This problem asks for the biaxial strain in the (0001) plane that brings the density of SrZrN2 (R-3m) to 5.840 g/cm³, within 0.020 g/cm³. Each run is an HSE06 calculation in VASP 6.6.1. A run may be performed at each of the settings 0, +1.2, +2.4 and +3.6 %, but at no other setting.

At 0 %, the first calculation yields 5.938 g/cm³. It is known that stretching a crystal usually lowers its density. As the value so far is too high, the next setting lies on the side this indicates, and the run at +2.4 % gives 5.717 g/cm³.

Drawing a straight line through the last two points puts the target near +1.1 %. The next run is therefore made at +1.2 %, the nearest available setting, and gives 5.826 g/cm³. This lies within the tolerance of the target value, and no further runs are needed.